Finding a crystal with a chosen bulk modulus among crystals that contain indium

Among 13 crystals that contain indium, we search for one with a bulk modulus of 210 GPa within 7 GPa, calculating each candidate separately with r2SCAN+rVV10 in the unnamed plane-wave code.

Earlier calculations provide the formation energy of each candidate, as listed below.

| candidate | structure | formation energy (eV/atom) |
|---|---|---|
| In2S3 | R-3c | -0.83 |
| Sc3InN4 | Pmmm | -1.68 |
| AlGa2In2P5 | I-4m2 | -0.47 |
| Ga3InSe3S | P3m1 | -0.67 |
| In4As3P | Amm2 | -0.35 |
| GaIn3Se3S | Pm | -0.67 |
| AlInS3 | R3c | -1.04 |
| InGe2BiS5 | P3m1 | -0.44 |
| YAlInN3 | P3m1 | -1.00 |
| InTe | P6_3/mmc | -0.44 |
| GaInP2 | P3m1 | -0.39 |
| GaIn3Se3S | P3m1 | -0.67 |
| In3As2P | Imm2 | -0.36 |

For crystals that contain indium, earlier results show that a higher formation energy mostly goes with a lower bulk modulus, and the choice of candidates followed this trend.

The first calculation, for AlGa2In2P5, gives 82 GPa. The value lies below the target. The next candidate, AlInS3, has a lower formation energy of -1.04 eV/atom and gives 94 GPa. Too low, so a crystal with a lower formation energy is tried: Sc3InN4, at -1.68 eV/atom, which gives 210 GPa. This crystal is therefore the one the search was looking for.